### A worked search through crystals of space group C2 for a given density

Here it is shown how one of 11 crystals of space group C2 can be found with a density within 0.100 g/cm³ of 4.638 g/cm³. Each calculation is made with LDA in SIESTA and covers a single candidate. For all candidates, the mean atomic mass is known in advance. It is given in the table below.

| candidate | mean atomic mass (u) |
|---|---|
| Ga2Cu2TeS3 | 61.29 |
| Ga2In8As8PN | 85.12 |
| MgZnSi2Sb2As2 | 67.40 |
| Si8Ge2SnC | 41.72 |
| TaNb3P4 | 72.95 |
| YInGe2O7 | 41.91 |
| Al2GaIn2As5 | 72.79 |
| Nb4AsP3 | 67.43 |
| Ta3NbP4 | 94.96 |
| Te8Se | 122.20 |
| Cd2Sn2As3P | 89.75 |

For crystals of space group C2, the mean atomic mass and the density have mostly risen together in earlier results: a higher mean atomic mass went with a higher density. The next candidate is chosen on this basis. To begin with, the density of Ta3NbP4 is calculated. It is 10.371 g/cm³. The value is too high. The next candidate is therefore Si8Ge2SnC, whose mean atomic mass of 41.72 u is lower, and 3.600 g/cm³ is found for it. A straight line through the last two results puts the target at a mean atomic mass of about 49.88 u. Of the remaining candidates, YInGe2O7 comes nearest, with 41.91 u, and gives 5.309 g/cm³. The search ends without a match. From the results obtained so far and the rule used to guide the search, the wanted crystal is expected to have a mean atomic mass between 41.72 u and 41.91 u, but none of the untried candidates falls in that range. The closest result, 5.309 g/cm³, was obtained for YInGe2O7.